Target: static permittivity of CaO (rock salt) equal to 14.44, tolerance 0.10. Variable: pressure. Method: PBEsol. Program: the unnamed code. Runs are available only at the following settings: 0, 4, 8 and 12 GPa.

The initial calculation at 0 GPa yields 15.71.

The initial run, at the outermost available setting, gave a value that is too high. One side of the range is left. 4 GPa is tried next and yields 14.37. This value lies within the tolerance around the target of 14.44, so the search stops here.